Using AM05 in VASP 6.6.1, I calculate the density of states near the Fermi level of 17 crystals of space group P4/nmm one by one until one comes to 0.224 states/eV per atom, within 0.030 states/eV per atom. The table below lists the volume per atom of each candidate, taken from earlier calculations.

| candidate | volume per atom (Å³) |
|---|---|
| NbPdGe | 16.25 |
| BaMgGe | 28.01 |
| ZrS | 17.26 |
| Cu2Sb | 15.75 |
| CaZn2Si2 | 17.55 |
| BaMgSi | 27.43 |
| NiIrGe | 13.02 |
| AgMo | 16.16 |
| ThBiTe | 30.16 |
| TaMo | 16.33 |
| CoPdGe | 13.15 |
| TiPdGe | 15.46 |
| LaNiPO | 16.04 |
| WMo | 15.46 |
| NiPtGe | 13.38 |
| NiRuGe | 12.80 |
| NiPdGe | 13.26 |

In earlier results for crystals of space group P4/nmm, the volume per atom and the density of states near the Fermi level mostly move in opposite directions: a larger volume per atom usually means a lower density of states near the Fermi level. I let this guide the search.

I begin the search with BaMgGe and obtain 0.110 states/eV per atom. Since the value is too low, I move to BaMgSi, whose volume per atom is smaller at 27.43 Å³. The result is 0.113 states/eV per atom. I need a higher value, so I go to a crystal with a smaller volume per atom. For CaZn2Si2, with 17.55 Å³, I get 0.206 states/eV per atom. That fits 0.224 states/eV per atom within the tolerance, and the search ends after three runs.